Which of 9 crystals of three elements has a shear modulus of 32.8 GPa, within 4.0 GPa? We calculated the shear modulus one candidate at a time with GFN1-xTB in tblite 0.8.0. For each candidate the mean nearest-neighbour distance is already known from earlier calculations:

| candidate | structure | mean nearest-neighbour distance (Å) |
|---|---|---|
| Cu4Br3Cl | Pm-3m | 2.673 |
| In8As3P5 | Pm | 2.589 |
| Ga2In3P5 | I-4m2 | 2.486 |
| GeSnC8 | R3m | 1.642 |
| ScGa3N4 | Pm-3m | 2.138 |
| HfTi5N6 | P2/m | 2.056 |
| Al8As5P3 | P2 | 2.387 |
| Ti3CN2 | C2/m | 2.081 |
| AlIn3P4 | P3m1 | 2.512 |

Since crystals of three elements with a larger mean nearest-neighbour distance have mostly shown a lower shear modulus in earlier results, the candidates are chosen with this in mind.

For HfTi5N6, the first candidate, the shear modulus is 109.8 GPa. Too high, so a larger mean nearest-neighbour distance was needed next. In8As3P5, with a mean nearest-neighbour distance of 2.589 Å, yields 21.2 GPa. A straight line through the last two results puts the target at a mean nearest-neighbour distance of about 2.519 Å. Of the remaining candidates, AlIn3P4 (2.512 Å) comes nearest, and it gives 26.8 GPa. Joining the last two results by a straight line suggests a mean nearest-neighbour distance of roughly 2.429 Å. The closest remaining candidate is Al8As5P3, at 2.387 Å, which yields 32.3 GPa. That is close enough to the target, 32.8 GPa, and the search ends with this crystal after four runs.